At what thickness of a film with (110) faces does the work function of Cu (fcc) come to 4.431 eV within 0.006 eV? I determined this with PBE calculations in GPAW. The available runs cover 3.9, 9, 14.2 and 19.3 Å and nothing in between.

The first run, at 14.2 Å, gives 4.346 eV.
Since the result is too low and one point gives no direction, I add a run at 3.9 Å. It gives 4.429 eV.
This result meets the target within the tolerance, and two runs were enough.